Here's a search for the biaxial strain in the (110) plane at which FeCo6Pt (P4/mmm) has a density of 10.995 g/cm³ (tolerance 0.020 g/cm³). All runs are EAM, done in LAMMPS. Runs are limited to -1.5, -0.75, 0, +0.75 and +1.5 %, and no other settings are available.

At 0 %, the first calculation comes out at 10.910 g/cm³.

As the value is too low and stretching a crystal usually lowers its density, the search shifts to -0.75 %. That run gave 10.989 g/cm³.

That's within the tolerance, so the search is done.